## Finding the pressure that gives SiC (wurtzite) a wanted lattice parameter c

We determine the pressure for which the lattice parameter c of SiC (wurtzite) equals 5.01 Å within 0.01 Å, and we do so by running PBEsol calculations in GPAW. Our runs are limited to the settings 0, 1.5, 3 and 6 GPa.

We begin with a run at 0 GPa, which gives 5.06 Å. The current value is too high, and pressure usually shortens the lattice parameters. The next setting is therefore 3 GPa. It returns 5.03 Å.

A linear estimate from the last two points puts the target at about 5.0 GPa. The closest setting available is 6 GPa, and it yields 5.01 Å. The result falls within the tolerance, so no further run is needed.